Candidates are drawn from 8 crystals of four elements, and for each in turn the maximum atomic spin moment is calculated with r2SCAN+D3(BJ)-ATM in the unnamed plane-wave code. The aim is a value of 0.88 μB, within 0.02 μB. The table below lists the mean nearest-neighbour distance for each candidate, taken from earlier calculations.

| candidate | mean nearest-neighbour distance (Å) |
|---|---|
| Ba2LaRuO6 (P-1) | 2.154 |
| ReW3Se3S5 (P3m1) | 2.444 |
| HfTiV2O8 (Imm2) | 1.876 |
| Sr2CaRu3O9 (P4/mmm) | 2.113 |
| VW3Se2S6 (P3m1) | 2.413 |
| In2CuSnO6 (P-6m2) | 2.005 |
| ReMo3Se3S5 (P3m1) | 2.441 |
| VWSeS3 (P3m1) | 2.403 |

In earlier results for crystals of four elements, those with a larger mean nearest-neighbour distance have mostly shown a smaller maximum atomic spin moment. The search makes use of this.

Starting with ReMo3Se3S5, one obtains 0.53 μB.

The result falls short of the target. The next candidate is therefore Ba2LaRuO6, whose mean nearest-neighbour distance is smaller at 2.154 Å, and it yields 1.82 μB.

The straight line through the two most recent results meets the target at a mean nearest-neighbour distance of about 2.363 Å. Nearest of the rest is VWSeS3, at 2.403 Å, with a result of 0.89 μB.

With the target of 0.88 μB met within the tolerance, the search ends here, after three runs, with this crystal.